### Search for the pressure that gives FeNiPd2 (P2/m) the wanted density

Using GPAW with PBEsol, a series of runs for FeNiPd2 (P2/m) was made to locate the pressure that gives a density of 10.615 g/cm³ to within 0.030 g/cm³. At 0, 4, 8 and 12 GPa, and at no other setting, runs could be performed.

The first run, at 0 GPa, gives 10.412 g/cm³.

Because pressure raises the density, a result that is too low points to 4 GPa as the next setting. That run gives 10.606 g/cm³. With this value inside the tolerance, the search is complete.